For NbN (WC type), the goal is a density of 8.27 g/cm³ within 0.02 g/cm³, and PBE calculations in CP2K 2026.2 are used to find the biaxial strain in the (0001) plane that achieves it. Only the settings -2.4, -1.6, -0.8 and 0 % were available for the calculations, and any answer must be drawn from them.

The search opens with a run at 0 %, which gives 8.02 g/cm³. The value so far was too low. Because stretching a crystal usually lowers its density, the next run used −0.8 %, which gave 8.12 g/cm³.

The last step went the right way but not far enough, so the next run is at −2.4 %, further on. It gives 8.34 g/cm³. From the last two runs, a linear estimate puts the target at roughly −1.89 %. At −1.6 %, the closest setting available, the result is 8.23 g/cm³. Between −2.4 % and −1.6 %, two neighbouring settings, the result crosses 8.27 g/cm³, but neither value is close enough to count. The best available is −1.6 %, which gives 8.23 g/cm³. Interpolating linearly between the two suggests that the target would be met at about −1.89 %.